Among 9 films with (100) faces, we seek one with an ionisation energy of 5.443 eV (within 0.100 eV). Candidates are calculated singly, with LDA in the unnamed plane-wave code, until one meets this. Previous calculations provide the band gap of each candidate, and the table below gathers them together.

```
candidate       crystal structure    film  band gap (eV)
CeO2(100)                I4_1/amd   8.5 Å           1.72
YBiTeO2(100)                 I4mm   7.8 Å           1.22
Si2Ge3C(100)                 Imm2   3.6 Å           0.81
ZrSi3O8(100)                 Cmmm   8.9 Å           1.95
Sr2ZrTiO6(100)               I4/m   8.3 Å           3.02
TiO2(100)                    C2/m  11.5 Å           2.82
Te5Se(100)                     C2   5.9 Å           0.31
ZrTi3O8(100)                 Cmmm   9.7 Å           1.56
BaBiClO2(100)                Cmcm   8.7 Å           1.67
```

Since earlier results for films with (100) faces show the ionisation energy mostly to be higher when the band gap is larger, the candidates are chosen with this in mind.

Starting with Sr2ZrTiO6(100), we obtain an ionisation energy of 6.397 eV. As the result lies above the target, the next choice is TiO2(100), with a smaller band gap of 2.82 eV. It gives 7.818 eV. This goes against the rule of thumb: TiO2(100) lies further from the target than before. Band gap is therefore not all that matters, and we carry on. As the result lies above the target, the next choice is YBiTeO2(100), with a smaller band gap of 1.22 eV. It gives 4.150 eV. Assuming a straight line through the last two results gives an estimated band gap of 1.78 eV. Of the candidates still open, CeO2(100), with 1.72 eV, is closest. It gives 5.512 eV. This is the crystal that was sought, so the search stops after four runs.